Which of these 8 films with (11-20) faces has a maximum atomic spin moment of 3.014 μB, within 0.100 μB? I calculate the maximum atomic spin moment one candidate at a time, with PBE in VASP 6.6.1. From previous calculations, the candidates have the following mean nearest-neighbour distances:

| candidate | crystal structure | film | mean nearest-neighbour distance (Å) |
|---|---|---|---|
| Mn2BiSb(11-20) | P-6m2 | 4.2 Å | 2.679 |
| FePd(11-20) | R-3m | 5.4 Å | 2.515 |
| NiPt(11-20) | WC type | 6.8 Å | 2.505 |
| Ni2Pd(11-20) | – | 8 Å, Pd at the surface | 2.458 |
| NiPd(11-20) | R-3m | 6.7 Å | 2.517 |
| TiNbN2(11-20) | P-6m2 | 5.9 Å | 2.051 |
| CoCu(11-20) | WC type | 6.2 Å | 2.392 |
| EuGe2(11-20) | P6/mmm | 8.8 Å | 2.756 |

Previous results for films with (11-20) faces link mean nearest-neighbour distance and maximum atomic spin moment. Those with a larger mean nearest-neighbour distance mostly have a larger maximum atomic spin moment, and I choose on that basis.

First candidate: Ni2Pd(11-20). Result: 0.803 μB.

That is below the target. Next is Mn2BiSb(11-20), with a larger mean nearest-neighbour distance of 2.679 Å. Result: 3.438 μB.

Too high. Moving to a smaller mean nearest-neighbour distance, the next choice is FePd(11-20) (2.515 Å), which yields 3.039 μB.

This is the crystal I was looking for.